## Adjusting biaxial strain in the (0001) plane to reach a target band gap in WMoSeS3 (P3m1)

This section reports on a search for the biaxial strain in the (0001) plane at which WMoSeS3 (P3m1) attains a band gap of 0.761 eV, with a tolerance of 0.007 eV. All runs use PBE+D3(BJ) in VASP. It should be noted that results can be obtained only at -3, -1.5, 0, +1.5 and +3 %.

The initial run was made at +3 % and produced 0.499 eV. The starting setting was the most extreme one available. Its value fell short of the target. Settings on the far side do not exist, so the search moved the other way. With +1.5 %, the value is 0.740 eV.

The last step went in the right direction but not far enough, so the next run was made further on, at 0 %. It gave 0.757 eV. The tolerance is met, and the search is accordingly closed.